## Determining the share of Pb replaced by Sr that yields a target band gap in SnPbO2 (single layer)

Calculations with PBE in GPAW 26.7.0 are used to find the share of Pb replaced by Sr at which the band gap of SnPbO2 (single layer) matches 1.9 eV, with a tolerance of 0.1 eV. Runs were possible at 0, 33.3, 66.7 and 100 % only, and the discussion below is confined to these settings.

At 0 %, the initial calculation yields a value of 2.4 eV.

With the initial run placed at the end of the range and its result lying above the target, every remaining candidate setting lies on a single side. Of these, 66.7 % is taken next, and it gives 1.0 eV.

Drawing a straight line through the two most recent results, the target would be met at approximately 24 %. The calculation is therefore made at 33.3 %, the nearest available setting, and gives 1.8 eV.

The result agrees with the target of 1.9 eV to within the tolerance, so no further runs are required.